Tuning the in-plane stress of Hf3N2 (R-3m) by biaxial strain in the (0001) plane

The aim here is to find the biaxial strain in the (0001) plane at which the in-plane stress of Hf3N2 (R-3m) reaches -10.1 GPa, within 1.0 GPa. The calculations use r2SCAN in VASP. Only the settings -2, -1, +1 and +2 % were available for the calculations.

Starting with +2 %, we get 9.0 GPa. The value so far is too high. Since more stretching needs more tensile stress, the next setting should lie on the side that corrects this, so we try +1 %, which gives 4.7 GPa.

A straight line through the last two runs reaches the target at about -2.4 %. The nearest available setting is -2 %, which gives -10.3 GPa. That is close enough to the target of -10.1 GPa, and the search stops after three runs.